Matching a required maximum zone-centre phonon frequency without LO shift within crystals of space group Amm2

The question is which of 10 crystals of space group Amm2 has a maximum zone-centre phonon frequency without LO shift of 722 cm⁻¹, within 20 cm⁻¹. I calculate the maximum zone-centre phonon frequency without LO shift with PET-OMat-S in UPET, one candidate at a time. The candidates and their bulk moduli, taken from earlier calculations, are listed below.

```
candidate  bulk modulus (GPa)
Al3NiCuRh               152.0
FePdB2                  221.2
TaW2CN2                 354.5
TaNb4P5                 188.3
CoNiB2                  274.9
Ga4SbAs2P                56.8
WMoSi2Ge2               180.8
W3MoSi7Ge               205.5
NbWSi2Ge2               164.4
Cd3CoS4                  57.0
```

For crystals of space group Amm2, earlier results link a higher bulk modulus to a higher maximum zone-centre phonon frequency without LO shift in most cases. That guided which candidate I took.

Starting with Al3NiCuRh, I obtain a maximum zone-centre phonon frequency without LO shift of 336 cm⁻¹.

That is too low, so the next candidate should have a higher bulk modulus. I chose CoNiB2, whose bulk modulus is 274.9 GPa. It gives 723 cm⁻¹.

This crystal meets the criterion, so I stopped after two runs.